# Selecting one of the crystals that contain bismuth by its longitudinal speed of sound

This section searches 8 crystals that contain bismuth for a longitudinal speed of sound of 3.14 km/s, with a tolerance of 0.09 km/s. The longitudinal speed of sound is calculated for each candidate in turn, with WC in SIESTA 5.4.2.

The table below lists the volume per atom of every candidate, taken from earlier calculations.

| candidate | volume per atom (Å³) |
|---|---|
| AlGaBi2 (P3m1) | 32.5 |
| CaMg2Bi2 (P-3m1) | 29.9 |
| SrBiSbO6 (P312) | 15.6 |
| Cs2AgBiBr6 (Fm-3m) | 35.4 |
| AlFeBi2O6 (R3) | 11.7 |
| In2BiAs (P-4m2) | 33.4 |
| K2TaBiO6 (Fm-3m) | 13.8 |
| Ba2BiSbCl2O4 (Amm2) | 21.1 |

For crystals that contain bismuth, earlier results suggest that the longitudinal speed of sound is mostly lower where the volume per atom is larger. The choice of candidates follows this trend.

First, AlFeBi2O6 is calculated. Its longitudinal speed of sound is 5.19 km/s. That is too high, so a crystal with a larger volume per atom comes next: CaMg2Bi2, whose volume per atom is 29.9 Å³. It gives 3.56 km/s. A linear estimate places the target at a volume per atom of about 34.6 Å³. The nearest candidate still available is Cs2AgBiBr6, with 35.4 Å³, and its result is 2.86 km/s. By a linear estimate from the last two results, the target lies near a volume per atom of 33.2 Å³. The closest remaining candidate is In2BiAs (33.4 Å³), which gives 3.28 km/s. The search ended without a match. Judging by the results so far and the rule that guided the search, the wanted crystal should have a volume per atom between 33.4 Å³ and 35.4 Å³, but none of the untried candidates falls in that range. The closest result was that of In2BiAs, at 3.28 km/s.